We look for a band gap of 2.51 eV, within 0.10 eV, among 11 crystals of space group R3. Each candidate gets its own PBE calculation in CP2K.

The mean nearest-neighbour distance of every candidate has been calculated before. These values appear in the table.

| candidate | mean nearest-neighbour distance (Å) |
|---|---|
| LuAlBi2O6 | 2.0230 |
| NiIr3Si4 | 2.4344 |
| Co4SiGe3 | 2.3494 |
| Ti2AlCuO6 | 1.9112 |
| MgZnSi2O6 | 1.8359 |
| CrAl3O6 | 1.8879 |
| NbAg2BiO6 | 2.1084 |
| K6NbPSe8 | 2.7098 |
| GaInBi2O6 | 2.1349 |
| Ge7Sn | 2.5314 |
| In4Ni3Pt | 2.6655 |

Earlier work on crystals of space group R3 links mean nearest-neighbour distance to band gap. A larger mean nearest-neighbour distance mostly comes with a smaller band gap. The choice of candidates follows this.

We start with In4Ni3Pt, which gives 0.00 eV. This is too low. The next candidate should have a smaller mean nearest-neighbour distance. NbAg2BiO6, at 2.1084 Å, gives 0.00 eV. Too low. Next comes MgZnSi2O6, whose mean nearest-neighbour distance is smaller at 1.8359 Å. Its result is 4.17 eV. A straight line through the two latest results hits the target at a mean nearest-neighbour distance of roughly 1.9444 Å. The best match left is Ti2AlCuO6 with 1.9112 Å. Its value is 1.04 eV. By a linear estimate, the target corresponds to a mean nearest-neighbour distance of about 1.8758 Å. Among those left, CrAl3O6 (1.8879 Å) is closest. The calculation gives 2.53 eV. This crystal is the one we were looking for. The search ends after five runs.